The aim is the biaxial strain in the (001) plane that brings the band gap of Ca2GeO4 (I4/mmm) to 3.437 eV, within 0.020 eV. Calculations with PBEsol in Quantum ESPRESSO answer this. The accessible settings are limited to -1.5, -0.75, 0, +0.75 and +1.5 %.

A first run at 0 % gives 3.253 eV. Too low, but with one run the direction is unknown. A second run at +0.75 % gives 3.161 eV.

From a straight line through the last two results, the target lies at about -1.50 %. We run at -1.5 %, the nearest setting available, and obtain 3.449 eV. This is within tolerance of the target, and the search ends.